# On the dependence of the density of YScN2 (C2) on share of Y replaced by Al

The question taken up next concerns YScN2 (C2): which share of Y replaced by Al gives it a density of 4.6 g/cm³, to within 0.1 g/cm³? It is settled by calculations with PET-OMat-S+D3(BJ) in UPET. Calculations are available at 0, 33.3, 66.7 and 100 % and at no other settings.

The first run, at 33.3 %, gives 4.9 g/cm³.

Because one result cannot indicate the direction, and this one lies above the target, a second point at 100 % is calculated. It comes out at 4.2 g/cm³.

The linear estimate from the last two runs is about 62 %, and the nearest available setting, 66.7 %, yields 4.6 g/cm³.

This lies within the tolerance of the target, and the search ends after three runs.